Search among films with (100) faces for a target ionisation energy

For 15 films with (100) faces, the question is which one has an ionisation energy of 4.46 eV within 0.10 eV. Runs use PBE with CP2K, one crystal at a time. Structures used here come from an earlier relaxation with PBEsol.

The table lists the band gap of every candidate, taken from earlier calculations.

```
candidate        crystal structure             film  band gap (eV)
HfCdAs2O8(100)               I-4m2           10.3 Å            2.6
Hf4P4C(100)                 I4/mmm            4.5 Å            0.6
Ag2S(100)                     Cmcm            9.3 Å            1.4
SiGe4Sn(100)                  Imm2  4.1 Å, H-capped            1.5
SnSiO4(100)                 Pmn2_1            7.4 Å            0.4
Ga3Sb2As(100)                I-4m2            8.5 Å            0.5
ScNbO4(100)                 Pmn2_1           10.2 Å            2.6
YSc2InN4(100)                I-4m2            6.9 Å            0.9
ZrO2(100)                 P4_2/nmc            9.0 Å            3.1
In5SbAs2P2(100)              I-4m2            4.3 Å            1.1
AgBiTeO(100)                P4/nmm            8.1 Å            0.3
RbTlO(100)                  P4/nmm            5.1 Å            1.3
ScGaO3(100)                   C2/m           18.8 Å            3.6
GaAl3N4(100)                Pmn2_1            4.7 Å            1.9
Al3In2AsP4(100)               Imm2            4.0 Å            2.1
```

Earlier results for films with (100) faces show that those with a larger band gap mostly have a higher ionisation energy. This trend guides the choice of candidates, and it applies only to films with (100) faces.

1. First candidate: ZrO2(100), giving 5.21 eV.
2. This is too high, so a crystal with a smaller band gap is next: HfCdAs2O8(100), with 2.6 eV. It gives 7.41 eV.
3. HfCdAs2O8(100) does not follow the rule of thumb, and the band gap evidently is not all that matters. The search goes on. The next candidate, AgBiTeO(100), has a smaller band gap of 0.3 eV and gives 4.05 eV.
4. The last two results, joined by a straight line, point to a band gap of about 0.6 eV. Of the remaining crystals, Hf4P4C(100) (0.6 eV) is nearest, with 4.45 eV.

Hf4P4C(100) meets the target with 4.45 eV, after four runs.